# GaN (zinc blende): adjusting the biaxial strain in the (110) plane to match a given density

We want the biaxial strain in the (110) plane that brings the density of GaN (zinc blende) to 5.911 g/cm³, with a tolerance of 0.020 g/cm³. To find it, we run calculations with r2SCAN+D4 in VASP at several settings. For this exercise, a calculation can be done at 0, +1, +2 and +3 %, but not in between or beyond these values.

As a starting point we take 0 %, which gives 6.143 g/cm³. With the result too high, we use a piece of physics: stretching a crystal usually lowers its density. That puts the next setting at +2 %, and the calculation gives 5.964 g/cm³. A straight line through the last two runs reaches the target at about +2.6 %. The nearest available setting is +3 %, and it gives 5.875 g/cm³. Settings +2 % and +3 % sit next to each other and bracket the target of 5.911 g/cm³, but both results fall outside the tolerance. So there is no setting to report, only the closest one, +3 %, which gives 5.875 g/cm³. Interpolating linearly between the two gives an estimate of about +2.6 %.